## Search over biaxial strain in the (0001) plane for the target mean nearest-neighbour distance of SrLiSn (P6_3/mmc)

Runs with LDA in SIESTA determine at which biaxial strain in the (0001) plane the mean nearest-neighbour distance of SrLiSn (P6_3/mmc) equals 3.0690 Å, within 0.0020 Å. We can run calculations only at 0, +0.5, +1 and +1.5 %.

Starting at +0.5 %, the calculation gives 3.0559 Å. The value so far is too low. Since stretching a crystal usually moves its atoms apart, the search moves to +1.5 %, which gives 3.0814 Å. A linear estimate from the last two runs puts the target near +1.01 %. We run at +1 %, the closest available setting, and obtain 3.0686 Å. This value falls within the tolerance, and the search concludes.